# Finding the share of Zn replaced by Cd that gives Zn3WN4 (Pmn2_1) a target density

For Zn3WN4 (Pmn2_1), we search for the share of Zn replaced by Cd that gives a density of 7.56 g/cm³ within 0.01 g/cm³, using PET-OMat-S in UPET. For this question, the data set offers runs at 0, 16.7, 66.7, 83.3 and 100 % and nowhere else.

A first run at 66.7 % returns 7.50 g/cm³.

Too low, but one run leaves the direction unknown. We therefore run at 83.3 %, which yields 7.53 g/cm³.

From a linear estimate through the last two points, the target lies near 100 %. We take 100 %, the nearest setting, and get 7.56 g/cm³.

With this result inside the tolerance, the search is complete.